Setting the minimum direct gap of MgS (rock salt) by adjustment of the biaxial strain in the (001) plane

Calculations with Quantum ESPRESSO, using TPSS, are employed to determine the biaxial strain in the (001) plane at which the minimum direct gap of MgS (rock salt) equals 4.08 eV to within 0.02 eV. Structural relaxation had been carried out in advance with PBEsol. Calculations are, however, available only at -1.5, -0.75, 0, +0.75 and +1.5 %, so the answer must be drawn from these settings alone.

We begin at +1.5 %, which gives 3.97 eV. 0 % is taken next, because the first run, made at the outermost setting, returned a value that was too low and so left only one direction open. The value at 0 % is 4.18 eV.

On a linear estimate, the target should be met at approximately +0.71 %. The closest setting on offer is +0.75 %, and there the result is 4.07 eV. The result lies within the tolerance, so no further runs are needed.